The task is to pick from 12 crystals of space group Pm that contain carbon the one whose formation energy is 1.18 eV/atom, to within 0.08 eV/atom. Each candidate in turn is calculated with PBEsol, using VASP 6.6.1.

Each candidate's volume per atom, taken from earlier calculations:

```
candidate    volume per atom (Å³)
GeSnPb3C3                  20.841
Ti4AlSiC2                  13.089
TaSi3C4                    15.598
Si3SnC4                    17.088
Ta4NbV3C4                  12.563
Si5Ge5C2                   17.543
Hf2TaCN2                   11.251
TaSi3Ge2C2                 15.358
La2C2BrN4Cl                15.992
TaNbCN                     10.954
Si8GeC7                    11.380
VCrB7C                      7.267
```

Earlier results on crystals of space group Pm that contain carbon show volume per atom and formation energy rising together in most cases. So a larger volume per atom points to a higher formation energy.

TaNbCN is tried first. Its formation energy is -0.83 eV/atom.

That is too low. So we take a crystal with a larger volume per atom: GeSnPb3C3, at 20.841 Å³. It gives 1.18 eV/atom.

That matches the target of 1.18 eV/atom. The search ends here.